Screening crystals of space group R3m by maximum zone-centre phonon frequency without LO shift

Which of 14 crystals of space group R3m has a maximum zone-centre phonon frequency without LO shift of 217.23 cm⁻¹, within 10.00 cm⁻¹? We calculate the maximum zone-centre phonon frequency without LO shift candidate by candidate with PET-OMat-S in UPET.

The following table gives the known mean atomic mass of each candidate:

```
candidate   mean atomic mass (u)
Co2NiIrSi8                  49.5
Ga5As4P                     67.9
Ni3Ag4Ir                   100.0
VGa3O7                      33.8
AlNiCu3                     55.3
Hg2SeS                     128.1
BiP                        120.0
Si4Sn                       46.2
Zn2Cd3SeS4                  67.5
SiGe3                       61.5
Ni3Cu3Sn2                   75.5
Ti3Co8W                     66.6
Si7Sn3                      55.3
ZnIrP2                      79.9
```

Among crystals of space group R3m, a higher mean atomic mass has mostly gone together with a lower maximum zone-centre phonon frequency without LO shift in earlier results, and the search makes use of this.

1. We start with Co2NiIrSi8. The calculation gives 372.13 cm⁻¹.
2. To lower the result, we pick Ni3Cu3Sn2, whose mean atomic mass is higher at 75.5 u. The calculation gives 210.70 cm⁻¹.

With its value inside the tolerance around the target of 217.23 cm⁻¹, this crystal completes the search after two runs.